The biaxial strain in the (10-10) plane that gives Ti3Ta3Al2C4 (P3m1) a chosen strain normal to the plane

For Ti3Ta3Al2C4 (P3m1), the strain normal to the plane depends on biaxial strain in the (10-10) plane. The aim is a value of -0.28 %, within 0.06 %. The calculations are done with PBE in VASP. The settings at which a calculation may be performed are restricted to -1, -0.5, +0.5 and +1 %.

Start at +1 %. The result is -0.54 %. So far the result was too low. It is known that a crystal that is stretched in a plane usually gets thinner across it. That pointed to -0.5 % as the next setting. The run gave 0.29 %. A linear estimate from the last two runs points to about +0.53 %. The run at +0.5 % is the nearest possible. Its value is -0.28 %. The search ends at +0.5 %. The value there is -0.28 %, which meets the target.